Here we're looking for the pressure that gives CaSn2PbO6 (P4/mmm) a band gap of 1.890 eV, within 0.060 eV. The calculations are done with LDA in SIESTA. Before any of this, the crystal structures were relaxed using PBE. The runs are limited to 0, 4, 8, 12 and 16 GPa, with nothing in between.

First try: 0 GPa, which gives 0.733 eV.

Too low on the first try, and that was at the end of the range, so there is nothing further in that direction. We go to 8 GPa, which comes out at 1.352 eV.

The linear estimate from the last two runs puts the target at about 15.0 GPa. At 16 GPa, the nearest option, we get 1.894 eV.

That lands inside the tolerance around the target of 1.890 eV, so we stop.

Here are all the runs from above, in the order we did them.

```
pressure (GPa),band gap (eV)
0,0.733
8,1.352
16,1.894
```